For Hf2Ge (I4/mcm), the thickness of a film with (101) faces is changed until the density of states near the Fermi level is 0.846 states/eV per atom, within 0.020 states/eV per atom. All runs are done with r2SCAN in GPAW. Only the values 4.1, 6.1, 8.2 and 10.2 Å can be sampled in the calculations.

The search begins at 10.2 Å, which gives 0.562 states/eV per atom. Run one used the outermost setting, and the value came out too low. The remaining settings are all on one side. The search moved to 8.2 Å. This run gave 0.624 states/eV per atom. The value moved toward the target but did not reach it. The next run goes further, to 6.1 Å. It gives 0.832 states/eV per atom. This is within the tolerance of the target. The search ends here.

Below is the full list of runs, in the order in which they were made.

```
thickness (Å)  DOS within 0.2 eV of the Fermi level (states/eV per atom)
10.2                                                               0.562
8.2                                                                0.624
6.1                                                                0.832
```